Which of 12 crystals of space group P3m1 has an elastic constant C33 of 307.3 GPa, within 8.0 GPa? The elastic constant C33 is calculated for one candidate at a time with PET-MAD-S 1.6 in UPET.

From earlier calculations, the candidates have the following mean nearest-neighbour distances.

| candidate | mean nearest-neighbour distance (Å) |
|---|---|
| AlGa4InAs6 | 2.472 |
| Si3Ge2Sn | 2.430 |
| Ga3As2P | 2.406 |
| GaIn2As3 | 2.546 |
| RuWC2 | 1.986 |
| ScAl2GaN4 | 1.925 |
| Ti2AlAg | 2.805 |
| Zn4TeSe2S | 2.436 |
| AlGa4BiN6 | 1.965 |
| InCuSeS | 2.403 |
| Al2Ga4In6As9N3 | 2.357 |
| Al3In3Sb5P | 2.669 |

Among crystals of space group P3m1, a larger mean nearest-neighbour distance has mostly gone with a lower elastic constant C33 in earlier results. The choice of candidates follows this rule.

Calculation begins with Ga3As2P, whose elastic constant C33 is 142.0 GPa. To raise the result, AlGa4BiN6, with a smaller mean nearest-neighbour distance of 1.965 Å, is calculated next: 304.4 GPa. This crystal meets the criterion, and the search concludes after two runs.